8 crystals that contain lutetium. Looking for a minimum direct gap of 4.29 eV (within 0.07 eV). One calculation per candidate, AM05 in SIESTA. Formation energy of the candidates, from earlier calculations:

\begin{tabular}{lr}
\hline
candidate & formation energy (eV/atom) \\
\hline
NaLiLu2O4 (I-4m2) & -2.9080 \\
LaLuNb2O8 (I-4) & -3.2470 \\
LuNbO4 (P2/c) & -3.2641 \\
SrLuCuS3 (Cmcm) & -1.7322 \\
Lu2CdSiO6 (R-3) & -2.7216 \\
LaLuO3 (P3m1) & -3.4718 \\
LuGaO3 (R3c) & -2.6900 \\
NaLu2AgO4 (I-4m2) & -2.5011 \\
\hline
\end{tabular}

Among crystals that contain lutetium, earlier results link a higher formation energy to a smaller minimum direct gap in most cases. The choice follows this.

1. Started with LaLuNb2O8. Got 3.78 eV.
2. Too low a result points to a lower formation energy, and LaLuO3, at −3.4718 eV/atom, is calculated next, yielding 4.33 eV.

This crystal is the one we wanted. Search done after two runs.